Here I try to find, out of 9 crystals that contain selenium, one whose maximum atomic spin moment is 3.45 μB within 0.10 μB. Each candidate is calculated separately with PBE in SIESTA 5.4.2.

The table gives the mean nearest-neighbour distance of each candidate, taken from earlier calculations.

```
candidate          mean nearest-neighbour distance (Å)
VSeO (Cmmm)                                      2.128
FeAgSeO (R3m)                                    2.356
MnZnSe2 (R3m)                                    2.520
FeAuSe2 (R3m)                                    2.436
MnHgSe2 (R3m)                                    2.596
NiSe (rock salt)                                 2.523
CrSe (wurtzite)                                  2.530
MnCdSe2 (R3m)                                    2.590
Mg2Mn4SeS5 (P3m1)                                2.457
```

Earlier results for crystals that contain selenium show that those with a larger mean nearest-neighbour distance mostly have a larger maximum atomic spin moment. I used this to choose among the candidates. Starting with MnHgSe2, I obtain a maximum atomic spin moment of 4.68 μB. That is too high, so I take a crystal with a smaller mean nearest-neighbour distance next: Mg2Mn4SeS5, with 2.457 Å. It gives 4.61 μB. Too high, so next comes FeAgSeO with a smaller mean nearest-neighbour distance of 2.356 Å, giving 3.50 μB. This is the crystal I was looking for.